# Finding the strain along [100] under uniaxial stress that gives Al2GaAs3 (Imm2) a target mean nearest-neighbour distance

We run VASP with PBEsol at several values of the strain along [100] under uniaxial stress until the mean nearest-neighbour distance of Al2GaAs3 (Imm2) lies within 0.0010 Å of 2.4317 Å. Runs are possible only at -3.6, -2.4, -1.2 and 0 %, and the search therefore stays within this set.

Starting at 0 %, we find 2.4561 Å. So far the value is too high. We know that stretching a crystal usually moves its atoms apart. The next run therefore uses -1.2 % and returns 2.4486 Å. From a linear estimate through the last two points, the target lies at about -3.9 %. At the nearest setting, -3.6 %, we find 2.4321 Å. The result meets the target of 2.4317 Å within the tolerance, so the search stops here.